Finding the biaxial strain in the (010) plane that gives LaAuO2 (Pnnm) its target band gap

We want the biaxial strain in the (010) plane at which the band gap of LaAuO2 (Pnnm) comes to 2.146 eV, give or take 0.006 eV. Calculations with PBEsol in VASP should tell us. Keep in mind that the calculations can only be done at 0, +0.5, +1 and +1.5 %.

At 0 %, the first result is 2.106 eV.

Run one was already at the end of the range, and the value was too low. That leaves one direction to go, so the next run used +0.5 %. Result: 2.144 eV.

Done. At +0.5 % the result is 2.144 eV, close enough to 2.146 eV, and it took two runs.